**SiGeO4 (Cmmm): finding the biaxial strain in the (001) plane that gives a chosen volume per atom**

I looked for the biaxial strain in the (001) plane at which SiGeO4 (Cmmm) has a volume per atom of 8.77 Å³, allowing 0.03 Å³ either way, and used PET-OMat-S+D3(BJ) in UPET for every run. The available settings are -1, 0, +1 and +2 %. No runs are possible between or beyond these values.

The first run, at 0 %, gave 8.71 Å³. At this point the result was too low. It is known that stretching a crystal usually gives it more volume, and that told me which side to search on. The next setting was +1 %, with a result of 8.84 Å³. No setting met the tolerance. The target of 8.77 Å³ lies between the results for 0 % and +1 %, which are neighbouring settings, but neither result is close enough. The closer of the two is 0 %, at 8.71 Å³. A straight line between the two results reaches the target at about +0.5 %.